Calculations with HSE06@PBE, performed in GPAW, were used to establish at which pressure the band gap of WSeS (R3m) came to 1.24 eV within a tolerance of 0.01 eV. The crystal structures had been relaxed beforehand with PBE+D3(BJ). No settings other than 0, 1, 2 and 3 GPa could be used for the runs.

The initial setting was 3 GPa, for which 1.06 eV was obtained.

Since the first run already lay at an end of the range and fell below the target, the remaining choices lay on a single side. The search moved to 1 GPa, where the result was 1.17 eV.

The last two results, joined by a straight line, pointed to roughly −0.3 GPa. Since 0 GPa was the nearest available setting, the run was made there, giving 1.24 eV.

This value satisfied the tolerance set for the target, and the search finished after three runs in total.